**Searching among crystals that contain zinc for a given minimum direct gap**

The search concerns 10 crystals that contain zinc. The aim is to find one with a minimum direct gap of 5.394 eV ± 0.100 eV, calculating the candidates one at a time with HSE06@PBE in GPAW 26.7.0. Prior to the calculations, each structure was relaxed using PBEsol.

Listed below is the mean atomic mass, already available, for each candidate.

| candidate | mean atomic mass (u) |
|---|---|
| CdZnS2 (P-6m2) | 60 |
| Zn2GeO4 (I-42d) | 38 |
| MgZn2SnO4 (Pm) | 42 |
| LiZn3SbO6 (R-3c) | 38 |
| ZnGa4CdO8 (F-43m) | 42 |
| Ta2ZnO6 (P4_2/mnm) | 58 |
| NaZnSiHO4 (P2_12_12_1) | 23 |
| MgZn3O4 (Pmm2) | 36 |
| Mg2Zn2OF6 (Pmmn) | 28 |
| Mg3ZnO4 (Cm) | 25 |

Earlier results for crystals that contain zinc show that those with a higher mean atomic mass mostly have a smaller minimum direct gap. This guides the choice.

Mg3ZnO4 is calculated first and gives a minimum direct gap of 4.219 eV. The result falls short of the target. The next candidate should have a lower mean atomic mass, and NaZnSiHO4, at 23 u, is chosen. It yields 5.415 eV. The result matches the target of 5.394 eV within the tolerance. This crystal is the one looked for.